For 11 crystals of three elements, revPBE calculations in SIESTA 5.4.2 determine the elastic constant C13 one crystal at a time until one matches 74.57 GPa within 3.00 GPa. From earlier calculations, the mean nearest-neighbour distance of every candidate is known:

\begin{tabular}{lrr}
\hline
candidate & structure & mean nearest-neighbour distance (Å) \\
\hline
InBP2 & P-4m2 & 2.210 \\
ZrTiC2 & P4/mmm & 2.276 \\
TiNbC2 & P4/mmm & 2.211 \\
RuMoN2 & P-3m1 & 2.172 \\
YIn2N3 & P-3m1 & 2.407 \\
Al2PN & P-4m2 & 2.089 \\
Al3As2P & P3m1 & 2.447 \\
ScInN2 & P4/mmm & 2.319 \\
MgCd3Se4 & P3m1 & 2.695 \\
CdPbTe2 & R-3m & 3.166 \\
YSc2N3 & P-3m1 & 2.323 \\
\hline
\end{tabular}

Earlier results for crystals of three elements show that those with a larger mean nearest-neighbour distance mostly have a lower elastic constant C13. This guides the choice among the candidates.

YIn2N3 comes first and gives an elastic constant C13 of 70.10 GPa.

Since the value is too low, we move to a smaller mean nearest-neighbour distance and calculate YSc2N3 (2.323 Å), which yields 73.75 GPa.

With this result inside the tolerance, the search is complete.